LaCuO2 (R-3m): matching a target minimum direct gap by adjusting the biaxial strain in the (0001) plane

The question here is at which biaxial strain in the (0001) plane the minimum direct gap of LaCuO2 (R-3m) reaches 2.82 eV, within 0.02 eV. We answer it with SCAN+rVV10 calculations in VASP 6.6.1. Runs can be done at -2.4, -1.2, 0, +1.2 and +2.4 %, but not at any setting in between or beyond.

We start at −2.4 % and get 2.95 eV.

Starting at one end of the range gave a value above what we want. From here the search can only go one way, so we try 0 %. The result is 2.81 eV. That falls close enough to 2.82 eV, and the search is done.